This section determines the strain along [110] under uniaxial stress that brings the minimum optical phonon frequency of YPdBi (half-Heusler) to 120 cm⁻¹ within 1 cm⁻¹. The calculations use PBE in CP2K 2026.2. Our calculations admit no settings other than 0, +1, +2 and +3 %.

The first run, at 0 %, gives 125 cm⁻¹. An extreme setting starts the search, and its result exceeds the target. This leaves candidates on one side only. Among them, +1 % comes next and gives 123 cm⁻¹. Still short of the target after a step in the right direction, we go on to +2 % and obtain 120 cm⁻¹. With this value inside the tolerance, the search stops. It takes three runs in all.